Search over share of Hg replaced by Zn for a specified lattice parameter a of HgS (zinc blende)

This memo sets out a search for the share of Hg replaced by Zn giving HgS (zinc blende) a lattice parameter a of 5.7980 Å within 0.0200 Å, using Stillinger-Weber calculations in LAMMPS 22 Jul 2025. Runs are limited to 0, 25, 50, 75 and 100 %, and no intermediate settings are available.

The first run, at 25 %, gives 5.7497 Å. This is too low, and a single run does not show which way to go, so a second run was made at 50 %. It gives 5.6300 Å. The last step went the wrong way, so the next run was at 0 %, on the other side. It gives 5.8580 Å. The search ends without a match. Settings 0 % and 25 % are adjacent and bracket the target of 5.7980 Å, yet both fall outside tolerance. 25 % comes closest with 5.7497 Å, and linear interpolation places the target at roughly 14 %.